# Screening of crystals that contain arsenic for a target shear modulus

We searched 11 crystals that contain arsenic for a crystal whose shear modulus equals 41 GPa to within 1 GPa, calculating one candidate at a time with PBE in VASP 6.6.1. For each candidate, the mean nearest-neighbour distance was already available from earlier calculations and is listed here.

<table>
<tr><th>candidate</th><th>mean nearest-neighbour distance (Å)</th></tr>
<tr><td>Al2SbAs (R3m)</td><td>2.5421</td></tr>
<tr><td>Ca3GeAs (Pm-3m)</td><td>2.9797</td></tr>
<tr><td>Al3GaSb2As2 (Fmm2)</td><td>2.5585</td></tr>
<tr><td>Al2In2AsP3 (Cmm2)</td><td>2.4580</td></tr>
<tr><td>Ga3BAs4 (P-43m)</td><td>2.2852</td></tr>
<tr><td>LaAs (zinc blende)</td><td>2.9479</td></tr>
<tr><td>RuSbAs (Pmn2_1)</td><td>2.5350</td></tr>
<tr><td>Al3In2As3P2 (R3m)</td><td>2.4750</td></tr>
<tr><td>GaInAsP (Pmm2)</td><td>2.4858</td></tr>
<tr><td>Sr2Li2AsP (Pmm2)</td><td>2.7520</td></tr>
<tr><td>Al2InSb2As (Cm)</td><td>2.5999</td></tr>
</table>

Earlier results for crystals that contain arsenic had shown a tendency for those with a larger mean nearest-neighbour distance to have a lower shear modulus, and the search made use of this. Starting with Al3In2As3P2, we obtained 35 GPa. As the last result was too low, the search moved to a smaller mean nearest-neighbour distance and took Al2In2AsP3 (2.4580 Å), giving 37 GPa. Since the value fell short of the target, the next candidate had a smaller mean nearest-neighbour distance. This was Ga3BAs4 (2.2852 Å), which gave 49 GPa. The search ended without a match. From the results obtained and the rule that guided the search, the mean nearest-neighbour distance of the wanted crystal was expected to lie between 2.2852 Å and 2.4580 Å, but none of the untried candidates fell in that range. The closest result was that of Al2In2AsP3, at 37 GPa.